We search 15 crystals of two elements for one with a minimum direct gap of 1.033 eV, within 0.070 eV. One candidate at a time is calculated with PBE+D3 in CP2K. The structures used here are not relaxed with the same method. They were relaxed earlier with PBE+D3(BJ). The mean atomic mass is known for all candidates and is given below.

```
candidate	mean atomic mass (u)
PbI2 (P3m1)	153.7
HgSe (P3_221)	139.8
SnS2 (CdI2 type)	60.9
SiS2 (P2_1/c)	30.7
InSe (R3m)	96.9
Bi2Te3 (R-3m)	160.2
In2S3 (P-3m1)	65.2
As2S3 (P2_1/c)	49.2
InSe (C2/m)	96.9
GaSe (P-6m2)	74.3
GaTe (C2/m)	98.7
SnS2 (P6_3mc)	60.9
SnSe2 (CdI2 type)	92.2
Sb2Se3 (Pnma)	96.1
GaSe (P6_3/mmc)	74.3
```

For crystals of two elements, earlier results give a useful rule: when the mean atomic mass is higher, the minimum direct gap is mostly smaller. The choice below follows this rule. First, Sb2Se3 is calculated. The result is a minimum direct gap of 0.809 eV. This is too low, so the next candidate should have a lower mean atomic mass. We take SnSe2, whose mean atomic mass is 92.2 u. It gives 0.771 eV. Here the rule of thumb fails. The result for SnSe2 moved away from the target, so the mean atomic mass is not the whole story. We keep searching. To raise the result, we choose a lower mean atomic mass. The candidate GaSe (P-6m2) (74.3 u) gives 0.729 eV. The result for GaSe (P-6m2) moved away from the target, against the rule of thumb. So the mean atomic mass does not decide everything. The search continues. To raise the result, we choose a lower mean atomic mass. The candidate SnS2 (CdI2 type) (60.9 u) gives 1.627 eV. To lower the result, we choose a higher mean atomic mass. The candidate In2S3 (65.2 u) gives 1.089 eV. This matches the target of 1.033 eV within the tolerance, so this crystal is the one we are looking for.